# A target bulk modulus among crystals that contain calcium

The question now is which of 14 crystals that contain calcium has a bulk modulus of 40 GPa, to within 6 GPa. I calculate the bulk modulus with SevenNet-l3i5 in SevenNet 0.13.0, one candidate at a time.

From earlier calculations I already know the mean nearest-neighbour distance of each candidate:

| candidate | structure | mean nearest-neighbour distance (Å) |
|---|---|---|
| BaCaHf2O6 | Pm | 2.1782 |
| Ca2TiRuO6 | P4/mmm | 2.1005 |
| CaSnBi2O6 | R-3 | 2.1821 |
| SrCa3Sc2Ru2O12 | R3 | 2.0699 |
| Sr5Ca3 | I4/mmm | 4.1248 |
| CaCdS2O8 | Amm2 | 1.6329 |
| CaSn3 | Cu3Au type | 3.3789 |
| Ca3Hf4SnO12 | Im-3 | 2.1695 |
| Ca6SiGeO2 | P4/mmm | 2.5549 |
| Ca2TiNbO6 | P4/mmm | 2.1147 |
| CaNb2PbO6 | P4/mmm | 2.2041 |
| CsCaF3 | cubic perovskite | 2.4802 |
| Na3CaYSe4 | P-43m | 2.8233 |
| CaLi2Mn3O8 | R-3m | 1.9315 |

Earlier results tell me that, for crystals that contain calcium, the bulk modulus mostly goes down when the mean nearest-neighbour distance goes up. This guides which candidate I try next.

Starting with Ca2TiRuO6, I get 177 GPa. Too high, then. I move to CaSn3, whose mean nearest-neighbour distance is larger at 3.3789 Å, and get 43 GPa. That meets the target 40 GPa within the tolerance, so the search ends with this crystal.